Searching crystals of three elements for a target Young's modulus

Target: a Young's modulus of 79 GPa, within 4 GPa. Candidates: 9 crystals of three elements. Method: r2SCAN in VASP 6.6.1, one candidate per run.

From earlier calculations, the candidates have the following volumes per atom:

| candidate | volume per atom (Å³) |
|---|---|
| Ga2SiSe (I-42d) | 23.2 |
| KCaF3 (cubic perovskite) | 17.3 |
| Hf2TeN2 (P-3m1) | 16.2 |
| In4As3N (P-43m) | 24.7 |
| Sr3SiS (Imma) | 34.3 |
| ScIn5N6 (P31m) | 15.4 |
| Cs2PtH6 (Fm-3m) | 20.1 |
| Pt2SeS (P4/mmm) | 17.0 |
| Y3TlP4 (Pm-3m) | 23.2 |

Among crystals of three elements, earlier results link a larger volume per atom to a lower Young's modulus in most cases. The search uses this.

For Y3TlP4, the first candidate, the Young's modulus comes out as 115 GPa.

A larger volume per atom should lower the result, so In4As3N (24.7 Å³) follows and gives 77 GPa.

With this result, the crystal sought is found after two runs.